Among 10 crystals of space group Pmc2_1 that contain hydrogen, we looked for a crystal whose band gap came to 1.850 eV, to within 0.100 eV, running PBEsol in VASP for one candidate at a time. The table below gave the mean nearest-neighbour distance for every candidate, taken from earlier calculations.

| candidate | mean nearest-neighbour distance (Å) |
|---|---|
| AgHS | 1.7319 |
| HgSnH2O4 | 1.4324 |
| LiHSe | 1.8534 |
| KHS | 1.9541 |
| MnFeH2O4 | 1.3817 |
| LiHS | 1.7256 |
| HgSiH2O4 | 1.3976 |
| NaHS | 1.8361 |
| HgGeH2O4 | 1.4111 |
| LiTeH | 2.0543 |

Earlier results for crystals of space group Pmc2_1 that contain hydrogen showed that those with a larger mean nearest-neighbour distance mostly had a larger band gap. We used that to guide the choice.

We picked HgSnH2O4 to start with, and it came out at 0.170 eV. It was too low, so we went for a crystal with a larger mean nearest-neighbour distance. That was AgHS, at 1.7319 Å, and it came out at 1.034 eV. A straight line through the last two results put the target at a mean nearest-neighbour distance of about 2.0148 Å. Of the crystals left, LiTeH came nearest, with 2.0543 Å, and it gave 1.860 eV. So LiTeH met the target, at 1.860 eV.